Finding the biaxial strain in its plane that gives MoTeSe (single layer) a chosen minimum direct gap

At which biaxial strain in its plane does the minimum direct gap of MoTeSe (single layer) reach 1.137 eV, within 0.010 eV? Calculations with PBEsol in GPAW answer this. Calculations are available only at the following settings: 0, +1, +2 and +3 %.

We start at 0 % and obtain 1.403 eV.

Since the first run already sat at one end of the range of settings and its value was too high, the remaining candidates all lie on one side of it. Of these, +1 % comes next, and it gives 1.306 eV.

Taking the last two runs and joining them with a straight line, we expect the target at roughly +2.7 %. The closest available setting, +3 %, gives 1.133 eV.

The search therefore ends after three runs, since the result is within the tolerance.